**Which of the crystals with the rock-salt structure reaches a given lattice parameter a**

The runs below search 11 crystals with the rock-salt structure for one whose lattice parameter a is 3.68 Å, allowing 0.07 Å either way. Each run covers one candidate and uses PBE+D3(BJ) in VASP 6.6.1.

Below, the candidates are listed with their mean atomic mass, which did not need to be calculated for the search.

| candidate | mean atomic mass (u) |
|---|---|
| KBr | 59.5 |
| MnO | 35.5 |
| NiH | 29.9 |
| YS | 60.5 |
| PbS | 119.6 |
| MnS | 43.5 |
| GaN | 41.9 |
| NiO | 37.3 |
| CaSe | 59.5 |
| TaC | 96.5 |
| SnSe | 98.8 |

Earlier results for crystals with the rock-salt structure show that those with a higher mean atomic mass mostly have a larger lattice parameter a. This guides the choice of candidates.

1. The search begins with KBr, which gives 6.57 Å.
2. The last result is too high, so a crystal with a lower mean atomic mass is next: NiH, whose mean atomic mass is 29.9 u. It gives 3.68 Å.

This is the crystal that was looked for, found after two runs.